So here's the problem: of 8 crystals of space group P6/mmm that contain cadmium, which one has a maximum zone-centre phonon frequency without LO shift of 355.71 cm⁻¹, to within 50.00 cm⁻¹? We'll compute the maximum zone-centre phonon frequency without LO shift one candidate at a time, with PET-OMAD-S in UPET.

What we already know for every candidate is the mean atomic mass, listed here.

```
candidate  mean atomic mass (u)
BaSrCd10                    112
LiCdC12                      19
NaCdC12                      20
CaMg10Cd                     33
CdAgC12                      26
Zn2Cd                        81
CdCu5                        72
CaLi10Cd                     18
```

So for crystals of space group P6/mmm that contain cadmium, the earlier results suggest a rule: when the mean atomic mass is higher, the maximum zone-centre phonon frequency without LO shift is mostly lower. We use that to pick candidates.

First we calculate Zn2Cd. The result is 180.59 cm⁻¹.

The value is below the target, so we move to CdCu5, with its lower mean atomic mass of 72 u. It gives 327.32 cm⁻¹.

This is close enough to the target of 355.71 cm⁻¹, so the search can stop with this crystal.